This memo describes a search among 8 crystals of space group P6_422 for one with a band gap of 3.2 eV, within 0.1 eV. Candidates are calculated one by one with PBE in VASP.

The table below lists the mean nearest-neighbour distance of each candidate, as known from earlier calculations.

```
candidate  mean nearest-neighbour distance (Å)
TaSi2                                    2.583
TiO2                                     1.824
SiO2                                     1.623
SnO2                                     1.950
HgTe                                     2.913
CdTe                                     2.898
ZnTe                                     2.716
MoPb2                                    2.993
```

Within crystals of space group P6_422, earlier results show a smaller band gap for most of those with a larger mean nearest-neighbour distance. This serves as a guide in choosing among the candidates.

A first calculation, for TaSi2, gives 0.0 eV.

With the result too low, a candidate with a smaller mean nearest-neighbour distance is selected, namely TiO2 at 1.824 Å. It yields 3.3 eV.

The crystal sought has thus been found after two runs.